For Ga3In3Sb2N4 (Cm), I want to know at which biaxial strain in the (100) plane the strain normal to the plane equals -2.024 % to within 0.200 %. I run MACE with MACE-MPA-0 at a series of settings to find out. Runs are possible only at -3, -1.5, +1.5 and +3 %, so the answer has to come from these settings.

My first calculation was at +1.5 %. The result is -1.339 %. The value so far was too high. Since a crystal that is stretched in a plane usually gets thinner across it, I moved to +3 %, on the side this points to, and obtained -2.585 %. The results for +1.5 % and +3 %, two neighbouring settings, bracket the target of -2.024 %, but both are outside the tolerance, so the search ends without a match. My closest result is -2.585 %, for +3 %. A straight line between the two results meets the target at about +2.3 %.